For NiCuSe2 (P3m1), the biaxial strain in the (0001) plane is adjusted until the mean nearest-neighbour distance comes to 2.319 Å, within 0.001 Å. The mean nearest-neighbour distance is calculated with r2SCAN in VASP. Runs are available only at -2, -1, 0, +1 and +2 %.

At 0 %, the first run gives 2.336 Å.
The last result was too high. The next setting was chosen on the side indicated by a known effect. That effect is that stretching a crystal usually moves its atoms apart. With −1 %, the value is 2.329 Å.
A linear estimate from the last two runs puts the target near −2.4 %. The closest setting is −2 %, which gives 2.319 Å.
The target of 2.319 Å is reached within the tolerance. The search ends here after three runs.